This search varies the pressure for ZnHgS2 (P6_3mc). The target band gap is 0.44 eV, within 0.01 eV. Each run is a calculation with PBE in Quantum ESPRESSO. The choice of setting is limited to 0, 1.5, 3 and 4.5 GPa.

At 0 GPa, the first run gives 0.35 eV. The first run used a setting at one end of the range. Its value was too low. Only settings on one side remain. The next run uses 1.5 GPa. It gives 0.40 eV.

A straight line through the last two runs reaches the target at about 2.7 GPa. The nearest available setting is 3 GPa. It gives 0.44 eV. This is close enough. The search stops.

The runs are collected in the table below. The order is that of execution.

| pressure (GPa) | band gap (eV) |
|---|---|
| 0 | 0.35 |
| 1.5 | 0.40 |
| 3 | 0.44 |